**Screening crystals that contain zinc for a target maximum zone-centre phonon frequency without LO shift**

Goal: among 11 crystals that contain zinc, find one with a maximum zone-centre phonon frequency without LO shift of 305.6 cm⁻¹ within 20.0 cm⁻¹. The maximum zone-centre phonon frequency without LO shift is computed with MACE-MPA-0+D3(BJ) in MACE for one candidate after another.

The table below lists the mean nearest-neighbour distance of each candidate from earlier calculations.

\begin{tabular}{lrr}
\hline
candidate & structure & mean nearest-neighbour distance (Å) \\
\hline
Mg3Zn2Be3S8 & C2/m & 2.2431 \\
Zn4CdTeSe4 & Imm2 & 2.5015 \\
MgZnCd2S4 & P3m1 & 2.4358 \\
MgZnCd2O4 & P3m1 & 2.0510 \\
Zn4TeSe3 & R3m & 2.4737 \\
ZnGe2SnN4 & Cm & 1.9087 \\
Mg4ZnO5 & I4/mmm & 2.1025 \\
MgZnCd2Se4 & P3m1 & 2.5587 \\
MgZn3S4 & P3m1 & 2.3417 \\
Mg3Zn2Hg3S8 & C2/m & 2.4110 \\
Zn3Hg3SeS5 & P3m1 & 2.4172 \\
\hline
\end{tabular}

Earlier results for crystals that contain zinc show that those with a larger mean nearest-neighbour distance mostly have a lower maximum zone-centre phonon frequency without LO shift. This relation guides the choice among the candidates. The first calculation, for Mg4ZnO5, gives a maximum zone-centre phonon frequency without LO shift of 577.1 cm⁻¹. That is too high, so the next candidate should have a larger mean nearest-neighbour distance. I chose Mg3Zn2Hg3S8, whose mean nearest-neighbour distance is 2.4110 Å. It gives 378.0 cm⁻¹. A straight line through the last two results puts the target at a mean nearest-neighbour distance of about 2.5232 Å. Of the remaining candidates, Zn4CdTeSe4 comes nearest (2.5015 Å), and it gives 231.4 cm⁻¹. A linear estimate from the last two results points to a mean nearest-neighbour distance near 2.4557 Å. The closest remaining crystal is Zn4TeSe3, at 2.4737 Å, which gives 236.6 cm⁻¹. Since the result is below the target, I picked a crystal with a smaller mean nearest-neighbour distance: Zn3Hg3SeS5, at 2.4172 Å. It gives 321.9 cm⁻¹. That matches the target of 305.6 cm⁻¹, and the search ends after five runs.